The aim was to find, among 11 crystals of two elements, a crystal whose minimum direct gap is 7.41 eV to within 0.20 eV. Each candidate was calculated separately using AM05 in SIESTA. Structural relaxation was carried out separately, with PBEsol, prior to these calculations.

Below, the candidates are listed with their mean atomic mass, known in advance.

```
candidate        mean atomic mass (u)
AlP (wurtzite)                   29.0
SiO2 (P6_3/mmc)                  20.0
Al2O3 (R3m)                      20.4
GeS2 (I-42d)                     45.6
Si9Sn (Imm2)                     37.1
SiC (R3m)                        20.0
SiO2 (P4_32_12)                  20.0
AlSb (wurtzite)                  74.4
BeO (wurtzite)                   12.5
Ta2O5 (Pmmn)                     63.1
AlAs (wurtzite)                  51.0
```

Among crystals of two elements, a higher mean atomic mass has generally gone together with a smaller minimum direct gap in earlier results. The selection here is guided accordingly.

The calculation for GeS2, the first candidate, gives 2.68 eV. Too low, so BeO was next, as its mean atomic mass of 12.5 u is lower. The result was 7.51 eV. This crystal is therefore the one that was sought.